## Matching a target maximum atomic spin moment within a set of crystals of the CsCl type

The task: find, among 10 crystals of the CsCl type, one with a maximum atomic spin moment of 2.058 μB, to within 0.060 μB. Each candidate is calculated separately with HSE06 in the unnamed plane-wave code.

From earlier calculations, the density of states near the Fermi level of each candidate is known:

```json
[
  {"candidate": "ZrCo", "DOS within 0.2 eV of the Fermi level (states/eV per atom)": 0.4},
  {"candidate": "VCo", "DOS within 0.2 eV of the Fermi level (states/eV per atom)": 0.2},
  {"candidate": "CoMo", "DOS within 0.2 eV of the Fermi level (states/eV per atom)": 0.6},
  {"candidate": "CoSi", "DOS within 0.2 eV of the Fermi level (states/eV per atom)": 0.1},
  {"candidate": "CoW", "DOS within 0.2 eV of the Fermi level (states/eV per atom)": 0.4},
  {"candidate": "CoNi", "DOS within 0.2 eV of the Fermi level (states/eV per atom)": 0.6},
  {"candidate": "FeCo", "DOS within 0.2 eV of the Fermi level (states/eV per atom)": 0.1},
  {"candidate": "VRh", "DOS within 0.2 eV of the Fermi level (states/eV per atom)": 0.5},
  {"candidate": "MnCo", "DOS within 0.2 eV of the Fermi level (states/eV per atom)": 0.8},
  {"candidate": "VPt", "DOS within 0.2 eV of the Fermi level (states/eV per atom)": 0.8}
]
```

We use a trend from earlier results. In crystals of the CsCl type, the maximum atomic spin moment is mostly larger when the density of states near the Fermi level is higher. We calculate VPt first. It gives 2.328 μB. Above the target. Next candidate: CoMo, with a lower density of states near the Fermi level of 0.6 states/eV per atom. Result: 2.021 μB. This crystal meets the target of 2.058 μB. The search ends after two runs.